Finding the biaxial strain in the (001) plane that gives NiPt3Si4 (Pm) a target mean nearest-neighbour distance

We want to find the biaxial strain in the (001) plane at which NiPt3Si4 (Pm) has a mean nearest-neighbour distance of 2.3839 Å, to within 0.0005 Å, using MACE-MPA-0 in MACE. The calculations can only be carried out at -2.4, -1.2, 0, +1.2 and +2.4 %, so the answer has to come from among these settings.

Starting from 0 %, the result is 2.3869 Å. Our current value is too high. Physics points the way here: stretching a crystal usually moves its atoms apart. Following that, we moved to −2.4 % and obtained 2.3809 Å. Drawing a straight line through the last two results puts the target near −1.2 %, so we run at −1.2 %, the closest setting available, and get 2.3841 Å. With that, the result sits within the tolerance of the target, and the search closes after three runs.